### Finding the right strain along [100] under uniaxial stress for the transverse strain of Al2In2As3N (Pm)

Which strain along [100] under uniaxial stress puts the transverse strain of Al2In2As3N (Pm) at 0.8 %, allowing 0.1 % either way? Runs with SevenNet-0 in SevenNet provide the answer. Runs were possible at a fixed set of values, namely -2.4, -1.2, +1.2 and +2.4 %.

The first run, at +1.2 %, gives -0.5 %. The value stands too low at this point. Because a crystal that is stretched in one direction usually shrinks across it, the right move is clear. The search goes to -2.4 %. There it finds 1.0 %.

The runs at -2.4 % and +1.2 % bracket the target. A run at -1.2 %, in between, gives 0.5 %. No setting hits the target. The results for -2.4 % and -1.2 %, two neighbouring settings, bracket 0.8 %. Both miss by more than the tolerance. The nearest is -2.4 %, which gives 1.0 %. Drawing a straight line between the two results puts the target at roughly -1.9 %.